Here is how I searched the 11 crystals of three elements for one with an effective electron mass of 0.596 mₑ, to within 0.020 mₑ. Each effective electron mass was calculated separately with LDA in CP2K 2026.2. I should add that the structures used here had already been relaxed with PBEsol. The following table gives the band gap of all the candidates, as found in earlier calculations.

<table>
<tr><th>candidate</th><th>structure</th><th>band gap (eV)</th></tr>
<tr><td>Sc2CdO4</td><td>spinel</td><td>2.746</td></tr>
<tr><td>Sc3InO6</td><td>Pc</td><td>3.698</td></tr>
<tr><td>Si3SnO8</td><td>R3m</td><td>3.016</td></tr>
<tr><td>Na2MnF4</td><td>I4/mmm</td><td>1.016</td></tr>
<tr><td>Sn2OF2</td><td>P4_2/nmc</td><td>2.014</td></tr>
<tr><td>Ge2SnN4</td><td>Imma</td><td>0.856</td></tr>
<tr><td>Mg3CdO4</td><td>P-43m</td><td>1.922</td></tr>
<tr><td>YInN2</td><td>P2_1/m</td><td>0.703</td></tr>
<tr><td>ScInN2</td><td>R-3m</td><td>1.778</td></tr>
<tr><td>AlInO3</td><td>R3c</td><td>2.351</td></tr>
<tr><td>AlBiO3</td><td>R3c</td><td>2.591</td></tr>
</table>

Earlier results for crystals of three elements show that those with a larger band gap mostly have a larger effective electron mass, and I used this to guide the choice.

To begin with I took Mg3CdO4, which gave 0.265 mₑ.

The value fell short, so I went on to Sc3InO6, whose band gap of 3.698 eV is larger. It came out at 0.606 mₑ.

This is therefore the crystal the search was meant to find, reached after two runs.